Finding the thickness of a film with (110) faces that gives VFe (CsCl type) a wanted mean nearest-neighbour distance

At which thickness of a film with (110) faces does the mean nearest-neighbour distance of VFe (CsCl type) reach 2.4068 Å, within 0.0060 Å? This is answered with PET-OMat-S calculations in UPET. The calculations are limited to 4, 8, 12 and 16.1 Å, and no other settings are possible.

At 4 Å the result is 2.3169 Å. First run: extreme setting, value too low. Only the settings on one side remain, so 12 Å comes next. Result: 2.4277 Å.

The runs at 4 Å and 12 Å lie on either side of the target. We choose 8 Å between them and obtain 2.4072 Å. This is within the tolerance, so the search stops here.

For reference, here are the runs described above, listed in the order they were done.

```json
[
  {"thickness (Å)": 4, "mean nearest-neighbour distance (Å)": 2.3169},
  {"thickness (Å)": 12, "mean nearest-neighbour distance (Å)": 2.4277},
  {"thickness (Å)": 8, "mean nearest-neighbour distance (Å)": 2.4072}
]
```